This entry searches 10 films with (11-20) faces for one whose density of states near the Fermi level is 1.3 states/eV per atom to within 0.1 states/eV per atom. Candidates are calculated one after another with PBEsol, using Quantum ESPRESSO. The following table gives, for each candidate, the mean nearest-neighbour distance obtained in earlier calculations.

\begin{tabular}{lrrr}
\hline
candidate & crystal structure & film & mean nearest-neighbour distance (Å) \\
\hline
Zr3Hf(11-20) & P-6m2 & 4.8 Å & 2.975 \\
AgRu(11-20) & R-3m & 8.1 Å & 2.577 \\
Hf2Ti2C3N(11-20) & R-3m & 6.3 Å & 2.050 \\
Ti2InC(11-20) & P6\_3/mmc & 7.8 Å & 2.264 \\
CoCu(11-20) & WC type & 6.1 Å & 2.359 \\
Nb3VN4(11-20) & P-6m2 & 4.4 Å & 1.975 \\
Sc4CdPb(11-20) & P-6m2 & 7.5 Å & 2.953 \\
Ti4AlCoN2(11-20) & P-6m2 & 4.4 Å & 2.114 \\
VN(11-20) & WC type & 8.1 Å & 1.976 \\
YSc(11-20) & WC type & 3.4 Å & 3.213 \\
\hline
\end{tabular}

Earlier results for films with (11-20) faces show that those with a larger mean nearest-neighbour distance mostly have a higher density of states near the Fermi level, and this guides the choice of candidates. The first candidate is YSc(11-20), with a calculated density of states near the Fermi level of 3.1 states/eV per atom. As the result is too high, the search moves to a smaller mean nearest-neighbour distance and takes Ti4AlCoN2(11-20) (2.114 Å), which comes out at 0.7 states/eV per atom. The last two results, taken on a straight line, point to a mean nearest-neighbour distance of about 2.389 Å, so CoCu(11-20) is chosen, whose mean nearest-neighbour distance of 2.359 Å is closest among those left. It gives 1.1 states/eV per atom. A straight line through the last two results puts the target at a mean nearest-neighbour distance of about 2.482 Å. Of the candidates left, AgRu(11-20) comes nearest, at 2.577 Å, and gives 1.3 states/eV per atom. With this the result falls inside the tolerance, which identifies the crystal that was looked for.